This section looks for the strain along [11-20] under uniaxial stress that gives AlN (NiAs type) a volume per atom of 8.43 Å³, allowing a tolerance of 0.01 Å³. The calculations were carried out with PET-MAD-S 1.6 in UPET. Because the available runs cover just -0.75, 0, +0.75 and +1.5 %, the question can only be answered to the resolution of these settings.

The search began with a run at 0 %, giving 8.38 Å³.

It is known that stretching a crystal usually gives it more volume. As the result up to this point was too low, this pointed towards +0.75 %, which gave 8.43 Å³.

Since this is within the tolerance, the search stopped at this point, having taken two runs.